Calculations with PET-OMAD-S in UPET serve to locate the biaxial strain in the (0001) plane at which Zn4TeSe2S (P3m1) reaches a strain normal to the plane of 1.243 %, within 0.100 %. Runs are possible at -2, -1, +1 and +2 % only, so the answer has to be one of these settings.

At +2 %, the first run yields -1.161 %. It is known that a crystal that is stretched in a plane usually gets thinner across it. With the current value too low, this points to -1 %, and the result there is 0.607 %. A straight line through the last two runs reaches the target at about -2.1 %. The nearest available setting is -2 %, which gives 1.232 %. Here the target of 1.243 % is met within the tolerance, after three runs in total.